### Finding the biaxial strain in the (0001) plane at which Hf3Nb2C5 (R-3m) reaches a target density

We look for the biaxial strain in the (0001) plane at which Hf3Nb2C5 (R-3m) has a density of 10.962 g/cm³. A difference of 0.020 g/cm³ is allowed. The runs use LDA in VASP 6.6.1. The choice is limited to 0, +0.8, +1.6 and +2.4 %. A run at a setting in between is not possible.

We start at 0 %. The result is 11.259 g/cm³.

With the value too high, and knowing that stretching a crystal usually lowers its density, we choose +1.6 %. This run gives 11.014 g/cm³.

The last step went the right way, but not far enough. So we go on to +2.4 %. It gives 10.894 g/cm³.

The search ends without a match. The settings +1.6 % and +2.4 % are next to each other, and 10.962 g/cm³ lies between their results. Both miss the tolerance. +1.6 % comes closest, at 11.014 g/cm³. Linear interpolation between the two gives about +1.95 %.